**Searching sheets that contain tellurium for a target electron affinity**

To find which of 9 sheets that contain tellurium reaches an electron affinity of 4.252 eV within 0.020 eV, calculations with PBE in GPAW are made candidate by candidate. The structures used here had been relaxed beforehand with rev-vdW-DF2.

The table below summarises the band gap of the candidates, known from earlier calculations.

| candidate | form | band gap (eV) |
|---|---|---|
| WMoTe4 | 2 layers | 0.990 |
| Sb4Te3Se3 | 2 layers | 0.369 |
| WTe2 | 4 layers | 0.919 |
| GeSnSb4Te8 | single layer | 0.609 |
| GaTe | 2 layers | 0.924 |
| SnBiSbTe4 | 2 layers | 0.428 |
| PbSb2Te4 | parallel, Te over Te | 0.618 |
| CdPTe3 | 2 layers | 0.611 |
| SnSb2Te4 | turned 180°, Te over Te | 0.562 |

Among sheets that contain tellurium, a larger band gap has mostly gone with a smaller electron affinity in earlier results, and this guides the search.

1. The first candidate is SnBiSbTe4, and its electron affinity comes out as 4.344 eV.
2. Next, because the value is too high, comes SnSb2Te4, whose band gap of 0.562 eV is larger. Its result is 4.246 eV.

Since this is within the tolerance of the target value, this crystal is the one that was looked for, found after two runs.